Effect of biaxial strain in the (001) plane on the band gap of W2Mo2Se7S (Pm), with a target value in view

The aim is to find the biaxial strain in the (001) plane at which W2Mo2Se7S (Pm) has a band gap of 0.644 eV, to within 0.030 eV. I use r2SCAN+rVV10 in VASP 6.6.1. Before these calculations, all structures were relaxed with r2SCAN+D3(BJ). I can run calculations only at the following settings: 0, +1.5, +3 and +4.5 %.

Run one, at 0 %: 0.976 eV. My first run used the setting at one end of the range, and its result came out too high. That leaves only settings on one side, so I ran +3 % next, which gives 0.643 eV. It matches the target of 0.644 eV within the tolerance. Search complete. I estimate by interpolation that exactly 0.644 eV corresponds to about +2.99 %.